**Crystals that contain indium: locating a crystal by its mean nearest-neighbour distance**

Calculations with vdW-DF-C09 in SIESTA 5.4.2, done one candidate at a time, were used to find which of 11 crystals that contain indium has a mean nearest-neighbour distance of 2.698 Å, within 0.008 Å.

Mean atomic mass is available for all candidates beforehand:

| candidate | structure | mean atomic mass (u) |
|---|---|---|
| InSb3S6 | R3m | 67.25 |
| In3Sb2As | Imm2 | 110.48 |
| In2Pd3 | R-3m | 109.78 |
| GaIn4Sb5 | I-4 | 113.78 |
| InP | wurtzite | 72.90 |
| VInSi2O8 | I-4m2 | 29.16 |
| InP | zinc blende | 72.90 |
| InTe | rock salt | 121.21 |
| AlGaIn2Se6 | P-6m2 | 80.02 |
| In2Cu | I4/mcm | 97.73 |
| AlGaIn2Te4 | P3m1 | 104.59 |

Earlier results for crystals that contain indium show that those with a higher mean atomic mass mostly have a larger mean nearest-neighbour distance. That guides the choice here. The calculated mean nearest-neighbour distance of VInSi2O8, the first candidate, is 1.711 Å. Too low, so next a crystal with a higher mean atomic mass: In2Pd3 (109.78 u), which gives 2.702 Å. This crystal meets the target within the tolerance. Total: two runs.